Screening crystals of space group I-4m2 for a given minimum optical phonon frequency

This brief looks among 14 crystals of space group I-4m2 for one with a minimum optical phonon frequency of 78.37 cm⁻¹, with a tolerance of 3.00 cm⁻¹. Runs use PBEsol in VASP, one candidate at a time.

Known bulk moduli from earlier calculations, one per candidate:

| candidate | bulk modulus (GPa) |
|---|---|
| B3SbAs2 | 126.5 |
| Ga2CuPS2 | 86.1 |
| In5As4P | 57.6 |
| Zn3Be2Se4S | 73.5 |
| Ga3P2N | 105.4 |
| MgHg2S3 | 59.0 |
| Al5Sb3As2 | 59.9 |
| Zn2CdS3 | 71.9 |
| Cd2HgSeS2 | 57.8 |
| Mg2HgTe2Se | 41.0 |
| AlGa2PN2 | 142.9 |
| Mg3TeSe2 | 43.6 |
| AlB2Sb3 | 81.8 |
| AlGa2In2As5 | 63.8 |

For crystals of space group I-4m2, earlier results show bulk modulus and minimum optical phonon frequency mostly rising together: a higher bulk modulus usually means a higher minimum optical phonon frequency. I pick candidates accordingly.

The search begins with AlGa2PN2, with a minimum optical phonon frequency of 114.12 cm⁻¹.

That is too high, so I turn to a crystal with a lower bulk modulus: Ga3P2N, at 105.4 GPa. It gives 90.17 cm⁻¹.

The linear estimate from the last two runs is a bulk modulus near 86.9 GPa. The closest remaining candidate is Ga2CuPS2, at 86.1 GPa. It gives 76.88 cm⁻¹.

This crystal meets the target, which ends the search after three runs.